Using the unnamed code with PBE, we searched for the biaxial strain in the (0001) plane that brought the strain normal to the plane of Al2SbAs (R3m) to 0.769 %, within a tolerance of 0.080 %. Only the settings -1.6, -0.8, +0.8 and +1.6 % were available for the calculations.

The search began at +1.6 %, which gave -0.772 %.

The result was too low, so the next setting was taken on the side indicated by the relation that a crystal that is stretched in a plane usually gets thinner across it. +0.8 % was then calculated, giving -0.392 %.

A straight line through the last two runs reached the target at about -1.64 %. The nearest available setting, -1.6 %, gave 0.810 %.

This met the target of 0.769 % within the tolerance, completing the search after three runs.